The runs below search for the biaxial strain in the (001) plane that gives Sr4P2O (I4/mmm) a density of 3.794 g/cm³, allowing 0.010 g/cm³ either way. They were done with PET-OMAD-S in UPET. The data set contains runs for 0, +1.5, +3 and +4.5 %, and for no other settings.

Starting at 0 %, the calculation gives 3.969 g/cm³. We know that stretching a crystal usually lowers its density. With the value so far too high, the next run is placed at +3 %. It gives 3.795 g/cm³. This is within the tolerance, and the search ends after two runs.